Target: change in volume per atom of 4.589 %, within 0.200 %, among 10 sulfur-doped crystals that contain oxygen. Method PET-OMat-S+D3(BJ), program UPET, one candidate per run.

Earlier calculations give the distance to the site's neighbours of all candidates. They are collected in the following table.

```
candidate  crystal structure                     defect  mean distance to neighbours (Å)
La2SeO2                P-3m1  S-doped, cell of 30 atoms                             3.06
ZnAg2SiO4                 Pc  S-doped, cell of 32 atoms                             2.15
ZnCdO2                  P3m1  S-doped, cell of 36 atoms                             2.37
Si2N2O                Cmc2_1  S-doped, cell of 40 atoms                             2.15
CaSiO3      cubic perovskite  S-doped, cell of 40 atoms                             2.10
AgNO2                   Imm2  S-doped, cell of 32 atoms                             1.52
SiGe3N4O2                 P1  S-doped, cell of 30 atoms                             2.24
TaNO                  P2_1/c  S-doped, cell of 24 atoms                             2.35
YIO                   P4/nmm  S-doped, cell of 24 atoms                             3.63
LuIO                  P4/nmm  S-doped, cell of 24 atoms                             3.59
```

Earlier results for sulfur-doped crystals that contain oxygen show that those with a larger distance to the site's neighbours mostly have a smaller change in volume per atom. This trend, which holds for sulfur-doped crystals that contain oxygen, was used to guide the choice.

Starting with S-doped SiGe3N4O2, a change in volume per atom of 2.744 % is obtained. Since the result is too low, S-doped CaSiO3 follows, its distance to the site's neighbours being smaller at 2.10 Å. It gives 4.505 %. This crystal is the one sought, and the search ends here.